### A crystal with a set formation energy, sought among crystals of space group Fmmm

We look among 8 crystals of space group Fmmm for one with a formation energy of −0.8453 eV/atom, within 0.1000 eV/atom. The candidates are calculated one after the other with SevenNet-0, using SevenNet 0.13.0. Previous calculations provide the mean nearest-neighbour distance of each candidate, and the table below gathers them together.

| candidate | mean nearest-neighbour distance (Å) |
|---|---|
| Cs2Ni3Se4 | 2.6325 |
| NbW2 | 2.7277 |
| FeMoB | 2.2655 |
| FeMo2 | 2.5397 |
| ZrSiO4 | 1.7437 |
| HfSiO4 | 1.7327 |
| Ti3NbMn4 | 2.5960 |
| GeSn | 2.7227 |

Among crystals of space group Fmmm, a larger mean nearest-neighbour distance has mostly gone together with a higher formation energy in earlier results, and this is used to choose among the candidates.

1. The first candidate is GeSn, whose formation energy comes out as 0.1339 eV/atom.
2. That is too high, so the next candidate is a crystal with a smaller mean nearest-neighbour distance: FeMo2, whose mean nearest-neighbour distance is 2.5397 Å. It gives −0.0580 eV/atom.
3. Assuming a straight line through the last two results gives an estimated mean nearest-neighbour distance of 1.7889 Å. Of the candidates still open, ZrSiO4, with 1.7437 Å, is closest. It gives −2.9325 eV/atom.
4. From the last two results, a straight line suggests a mean nearest-neighbour distance of about 2.3217 Å. The remaining candidate closest to this is FeMoB (2.2655 Å), giving −0.2649 eV/atom.

At this point the search stops. To fit, a crystal would need a mean nearest-neighbour distance somewhere between 1.7437 Å and 2.2655 Å, as the rule behind the search and the values obtained so far suggest. None of the untried candidates has a mean nearest-neighbour distance in that interval. The nearest value was −0.2649 eV/atom, for FeMoB.